Finding a target electron affinity among films with (11-20) faces

Among 13 films with (11-20) faces, I searched for an electron affinity of 3.882 eV within 0.070 eV, running r2SCAN+D4 in VASP for one candidate at a time. Before these calculations, all crystal structures were relaxed with PBE. For reference, here is the band gap of every candidate, taken from earlier calculations:

| candidate | crystal structure | film | band gap (eV) |
|---|---|---|---|
| Mg3ZnO4(11-20) | P3m1 | 6.6 Å | 2.8 |
| MgCd2Te3(11-20) | P3m1 | 4.7 Å | 2.6 |
| LiCl(11-20) | wurtzite | 7.9 Å | 6.7 |
| HgCdSe2(11-20) | P3m1 | 4.4 Å | 2.0 |
| Al4SbAs2P(11-20) | – | 8 Å, Sb at the surface | 1.2 |
| LiGaSe2(11-20) | – | 8 Å, Se at the surface | 1.7 |
| Si3C(11-20) | P3m1 | 6.8 Å | 0.3 |
| Ga2InSb2As(11-20) | P3m1 | 8.8 Å | 1.0 |
| GaInAsP(11-20) | P3m1 | 4.1 Å | 2.1 |
| Ga3Sb2As(11-20) | P3m1 | 6.4 Å | 0.4 |
| GaInSb2(11-20) | P3m1 | 6.8 Å | 0.7 |
| Al8BiSbAs4P2(11-20) | – | 8 Å, Bi at the surface | 1.2 |
| Li2Ga2TeSe3(11-20) | – | 8 Å, Te at the surface | 1.6 |

In films with (11-20) faces, the band gap and electron affinity have mostly moved in opposite directions in earlier results: a larger band gap, a smaller electron affinity. That is used to pick the next candidate.

The first run, for Al8BiSbAs4P2(11-20), gives 4.069 eV. Since the value is too high, a larger band gap is needed. Li2Ga2TeSe3(11-20), with 1.6 eV, gives 4.349 eV. The result for Li2Ga2TeSe3(11-20) moved away from the target, against the rule of thumb, so band gap is not the only factor. Since the value is too high, a larger band gap is needed. Mg3ZnO4(11-20), with 2.8 eV, gives 2.891 eV. From a straight-line estimate the target should lie at a band gap of about 2.0 eV. Next is HgCdSe2(11-20) (2.0 eV), giving 3.934 eV. That is close enough to 3.882 eV to be within the tolerance, so this crystal is the one sought.